For Ga2SiO5 (Pnma), the biaxial strain in the (010) plane is sought at which the minimum direct gap comes to 3.30 eV, with a tolerance of 0.01 eV. The runs are PBE calculations performed in VASP. Within the present scheme, calculations are possible exclusively at -3, -2, -1 and 0 %.

The initial run is made at 0 % and yields 3.21 eV. The search began at an extreme of the available settings. The value obtained there was too low, which leaves only settings on one side. Of these, -2 % is taken next and gives 3.38 eV. From a linear estimate based on the last two runs, the target lies at about -1.1 %. The next run is therefore made at -1 %, the nearest available setting, and gives 3.30 eV. Since this is within the tolerance, the search terminates here, having required three runs.